Using the unnamed code with r2SCAN+D3(BJ), we calculate the change in volume per atom of 11 silver-doped crystals, one at a time, until one reaches -2.02 % within 0.20 %. From earlier calculations, the candidates have the following values of distance to the site's neighbours.

| candidate | crystal structure | defect | mean distance to neighbours (Å) |
|---|---|---|---|
| Y | fcc | Ag-doped, cell of 27 atoms | 3.5055 |
| Ba2MgGa7 | P-4m2 | Ag-doped, cell of 40 atoms | 2.6491 |
| Sb2Te3 | R-3m | Ag-doped, cell of 35 atoms | 3.0236 |
| GaSe | P-6m2 | Ag-doped, cell of 32 atoms | 2.5205 |
| GaN | zinc blende | Ag-doped, cell of 32 atoms | 2.1702 |
| In2S3 | R-3c | Ag-doped, cell of 40 atoms | 2.5939 |
| Mo | bcc | Ag-doped, cell of 32 atoms | 2.7836 |
| Zn2In2S5 | R3m | Ag-doped, cell of 36 atoms | 2.4714 |
| ThAl2Au2 | P4/nmm | Ag-doped, cell of 30 atoms | 2.5650 |
| WS2 | P6_3/mmc | Ag-doped, cell of 24 atoms | 2.5332 |
| TiO2 | I4_1/amd | Ag-doped, cell of 30 atoms | 2.0370 |

Among silver-doped crystals, a larger distance to the site's neighbours has mostly gone with a smaller change in volume per atom in earlier results. We use this to pick candidates.

Our first calculation, for Ag-doped Mo, yields 0.28 %. To bring the value down, the search moves to a larger distance to the site's neighbours and takes Ag-doped Y (3.5055 Å), which gives -2.35 %. The value is too low, and Ag-doped Sb2Te3, having a smaller distance to the site's neighbours of 3.0236 Å, is therefore examined. It gives -2.14 %. This crystal is the one we were looking for, and the search ends here after three runs.